# Looking for the pressure that gives SiGeN2F2 (Cmmm) the wanted minimum direct gap

Goal for SiGeN2F2 (Cmmm): find the pressure at which its minimum direct gap reaches 2.957 eV, within 0.020 eV. We calculate this with HSE06@PBE in GPAW 26.7.0. The structures used here were relaxed with PBE+D3(BJ) first. The available settings are limited to 0, 1.5, 3, 4.5 and 6 GPa, and the answer must be sought among these.

Run 1 at 0 GPa gives 3.333 eV. Since the first run already used an extreme setting and its value was too high, the search can only move one way. 3 GPa is next and gives 3.081 eV. The linear estimate says about 4.5 GPa. We ran the nearest available setting, 4.5 GPa, and got 3.015 eV. A straight line through the last two runs hits the target at about 5.8 GPa. The nearest available setting is 6 GPa, which gives 2.965 eV. That matches 2.957 eV within the tolerance. Search finished.